We asked at which share of I replaced by Cl the formation energy of Cs2TiI5Br (I4mm) reaches -1.85 eV/atom, to within 0.02 eV/atom, and answered this with LDA calculations in the unnamed plane-wave code. The setting can take only the values 0, 20, 60, 80 and 100 %, and no other values were available for the calculations.

A first run at 80 % gives -1.95 eV/atom.

Because the value is too low and one run gives no direction, we made a second run at 60 %. This yields -1.84 eV/atom.

This is within the tolerance of the target, and the search ends here.